We search for the biaxial strain in the (0001) plane that brings the mean nearest-neighbour distance of ZrHfCN (R3m) to 2.2823 Å within 0.0010 Å, using MACE-MPA-0 in MACE. We can run calculations only at -2.4, -1.6, -0.8 and 0 %.

The first run, at 0 %, gives 2.2913 Å. The current result is too high, and stretching a crystal usually moves its atoms apart. The search therefore tries -1.6 % next and obtains 2.2737 Å.

A straight line through the last two runs reaches the target at about -0.82 %. The nearest available setting is -0.8 %, which gives 2.2824 Å. The result lies within the tolerance, which ends the search after three runs.